For Ni8Si3Ge (Imm2), the pressure was sought at which the lattice parameter b equals 9.8946 Å, within 0.0080 Å. The answer was obtained from MACE-MPA-0 calculations in MACE. Only 0, 2, 4, 6 and 8 GPa are available as settings for these runs.

A first run was made at 0 GPa and gave 10.0527 Å. So far the value is too high. The next setting, 4 GPa, was picked on the side indicated by the fact that pressure usually shortens the lattice parameters, and it gave 9.9675 Å. A linear estimate from the last two runs puts the target at about 7.4 GPa, so the nearest setting available, 8 GPa, was used next. It gave 9.8921 Å. This agrees with the target of 9.8946 Å within the tolerance. In total, three runs were made.